Which of the crystals that contain vanadium meets a target formation energy?

From a pool of 9 crystals that contain vanadium, one candidate at a time is calculated with LDA in SIESTA 5.4.2, with the goal of finding a formation energy of −1.89 eV/atom to within 0.07 eV/atom. For each candidate, the mean nearest-neighbour distance is already available from earlier calculations and is reported below.

| candidate | structure | mean nearest-neighbour distance (Å) |
|---|---|---|
| V2Ga | I4/mmm | 2.53 |
| BiVO4 | Cmmm | 1.93 |
| V2MnCrO7 | C2 | 1.79 |
| TiVN2 | P-3m1 | 2.07 |
| V3Pt2Re3 | P-6m2 | 2.63 |
| Hf2V2N3 | R3m | 2.09 |
| VPtSi | half-Heusler | 2.48 |
| V3Bi2 | R-3m | 2.66 |
| TiTaVSi6 | P2 | 2.50 |

Earlier results for crystals that contain vanadium indicate that those with a larger mean nearest-neighbour distance mostly also have a higher formation energy, and this trend guides the choice of candidates.

For the first candidate, BiVO4, the calculated formation energy is −1.99 eV/atom.

As this falls short of the target, a crystal with a larger mean nearest-neighbour distance is chosen next: TiVN2, with 2.07 Å, which gives −1.92 eV/atom.

As this matches the target within the tolerance, the crystal sought has been found and the search terminates.